PBE0@PBE calculations in GPAW, done one candidate at a time, are used to find which of 12 films with (001) faces has an electron affinity within 0.2 eV of 1.8 eV. Before these calculations, all structures were relaxed with a different method, PBEsol. The band gap of each candidate is known from earlier calculations and is listed in the table below.

```
candidate,crystal structure,film,band gap (eV)
SrF2(001),Pnma,14.8 Å,8.8
MgZnO2(001),I4_1/amd,10.6 Å,3.9
GeO2(001),P4_12_12,7.2 Å,4.8
AgCl(001),rock salt,10.9 Å,3.3
LiAlO2(001),P4_12_12,7.8 Å,6.2
WPbO4(001),I4_1/a,8.9 Å,5.0
CaF2(001),Pnma,10.4 Å,9.3
SnO2(001),rutile,6.4 Å,3.2
TaAlO4(001),C2/m,18.5 Å,6.5
AgAsO2(001),C2,18.9 Å,4.2
BaSeS3(001),P2_1/m,13.6 Å,2.7
NaPF6(001),Fm-3m,7.8 Å,10.3
```

For films with (001) faces, earlier results suggest that the electron affinity is mostly smaller where the band gap is larger. We use this as a guide.

The search begins with AgCl(001), for which the electron affinity is 3.6 eV. This is too high, so we move to a crystal with a larger band gap: LiAlO2(001), with 6.2 eV. It gives 1.8 eV. This matches the target of 1.8 eV within the tolerance, so this crystal is the one we were looking for, found after two runs.